Calculations with PBEsol in the unnamed code serve to establish the share of Sb replaced by As at which InSb (I-4m2) attains a volume per atom of 26.810 Å³, within 0.200 Å³. The available runs are restricted to the settings 0, 25, 50, 75 and 100 %.

The search starts at 25 %, where the result is 25.574 Å³. The value is too low, but one run alone does not indicate the direction of change, so a second run follows at 75 %, giving 23.326 Å³.

The last step led away from the target, so the search turns to the other side, at 0 %, which yields 26.703 Å³. This meets the target within the tolerance, and the search is concluded.